The question is which of 11 iridium-doped crystals has a change in volume per atom of -0.93 %, within 0.08 %. The change in volume per atom is calculated for one candidate at a time with HSE06 in the unnamed plane-wave code. From earlier calculations, distance to the site's neighbours is available for every candidate and is given in the table below.

```
candidate  crystal structure                      defect  mean distance to neighbours (Å)
Ti                       hcp  Ir-doped, cell of 36 atoms                           2.8605
Hf4Co7Ge6              Im-3m  Ir-doped, cell of 34 atoms                           2.5423
ZrO2                P4_2/nmc  Ir-doped, cell of 48 atoms                           1.9873
AuSn               NiAs type  Ir-doped, cell of 32 atoms                           2.7477
Ta2O5                   C2/c  Ir-doped, cell of 28 atoms                           1.9605
Al2Ru                   Fddd  Ir-doped, cell of 48 atoms                           2.6534
Ru                       hcp  Ir-doped, cell of 36 atoms                           2.6630
ZnS                 wurtzite  Ir-doped, cell of 36 atoms                           2.3725
TaNO                    C2/m  Ir-doped, cell of 36 atoms                           1.9954
Al3Ru4Mo              I4/mmm  Ir-doped, cell of 32 atoms                           2.6184
Ag                       fcc  Ir-doped, cell of 27 atoms                           2.8795
```

The choice was guided by a trend seen in earlier results for iridium-doped crystals: a larger distance to the site's neighbours mostly comes with a smaller change in volume per atom.

Starting with Ir-doped Al2Ru, a value of 0.22 % is found.

As the result is above the target, Ir-doped Ag was chosen next for its larger distance to the site's neighbours (2.8795 Å). This gives -1.21 %.

A straight line through the last two results puts the target at a distance to the site's neighbours of about 2.8352 Å. Of the remaining candidates, Ir-doped Ti comes nearest (2.8605 Å), and it gives -0.94 %.

Ir-doped Ti meets the target with -0.94 %, after three runs.